### Finding the share of Te replaced by Se at which MgZnCd2Te4 (I-4) has the desired density

Calculations with PBEsol, run in VASP, are used to find the share of Te replaced by Se that gives MgZnCd2Te4 (I-4) a density of 5.19 g/cm³ within 0.01 g/cm³. The runs are restricted to the settings 0, 25, 50, 75 and 100 %. Intermediate values cannot be computed.

At 25 %, the first calculation yields 5.25 g/cm³. The result exceeds the target. To find which way to go, a further run is made at 75 %, which gives 5.11 g/cm³. By a linear estimate from the last two runs, the target lies near 46 %. The closest available setting, 50 %, gives 5.20 g/cm³. This agrees with the target of 5.19 g/cm³ within the tolerance. The search stops.

A summary of the runs, in the sequence in which they were made, is given below.

| share replaced (%) | density (g/cm³) |
|---|---|
| 25 | 5.25 |
| 75 | 5.11 |
| 50 | 5.20 |